The volume per atom of 10 crystals that contain gallium is to be calculated with PBEsol in VASP 6.6.1, one candidate at a time, until one meets 18.7 Å³ within 0.6 Å³.

The table below gives the known mean atomic mass of each candidate.

| candidate | mean atomic mass (u) |
|---|---|
| YGa2InN4 (Pmmm) | 49.90 |
| Al2Ga2Sb3As (Cm) | 79.20 |
| Ga4AsP3 (R3m) | 55.84 |
| YGaSi (P-62m) | 62.24 |
| TbGaAg2 (Heusler) | 111.10 |
| GaIn5Sb6 (Pm) | 114.53 |
| YSc4GaN6 (P2/m) | 35.21 |
| Ga8AgPt (C222) | 86.07 |
| AlGa3SbAs3 (P3m1) | 72.83 |
| Ga2TeS (Ima2) | 74.78 |

For crystals that contain gallium, earlier results indicate that the volume per atom is mostly larger where the mean atomic mass is higher, and the search made use of this.

For the first candidate, Ga8AgPt, the calculation gives 17.7 Å³. With the result too low, the search moves to TbGaAg2, whose mean atomic mass of 111.10 u is higher, and obtains 19.1 Å³. Its value matches the target of 18.7 Å³ within the tolerance, so this crystal is the one the search was looking for.